# Finding the share of Ge replaced by As that gives Ge7Sn (Amm2) a chosen lattice parameter c

We want the share of Ge replaced by As that brings the lattice parameter c of Ge7Sn (Amm2) to 11.739 Å, to within 0.004 Å. Calculations with SevenNet-l3i5 in SevenNet 0.13.0 are used to find it. Runs are limited to 0, 3.57, 7.14 and 14.29 %, and no other setting can be chosen.

The first run, at 14.29 %, gives 11.795 Å.

The first run used the setting at one end of the available range, and its result was too high. That leaves only the settings on one side, so the workflow moves on to 3.57 %, which gives 11.739 Å.

With that, the target is reached within the tolerance and the workflow stops.